The task is to find, among 15 crystals that contain hafnium, one with a formation energy of −0.4683 eV/atom, within 0.1000 eV/atom. Candidates are calculated one by one with TPSS in VASP.

The table lists the mean nearest-neighbour distance of each candidate. The values come from earlier calculations.

| candidate | structure | mean nearest-neighbour distance (Å) |
|---|---|---|
| Y4HfTi2SnO14 | C2/m | 2.059 |
| HfSnN2F2 | P-4m2 | 2.133 |
| HfSiC2 | P3m1 | 1.950 |
| HfS2 | Pca2_1 | 2.524 |
| MgHfO3 | R3c | 2.041 |
| HfVFe2 | Heusler | 2.590 |
| HfMoN2F2 | P-4m2 | 2.177 |
| Mg2HfTiO6 | Fm-3m | 2.106 |
| HfAlC2 | P4/mmm | 2.237 |
| HfTa | P4/mmm | 2.921 |
| HfSi | Cmmm | 2.725 |
| HfAl3 | I4/mmm | 2.811 |
| HfSiO4 | Imm2 | 1.705 |
| HfTiPb2O6 | Fm-3m | 2.152 |
| BaCaHf2O6 | Amm2 | 2.165 |

For crystals that contain hafnium, a larger mean nearest-neighbour distance mostly goes with a higher formation energy. We use this to pick the next candidate. The search begins with MgHfO3, whose formation energy is −3.2678 eV/atom. Too low. Next comes a crystal with a larger mean nearest-neighbour distance, HfSi (2.725 Å). Result: −0.5068 eV/atom. This is the crystal that was sought.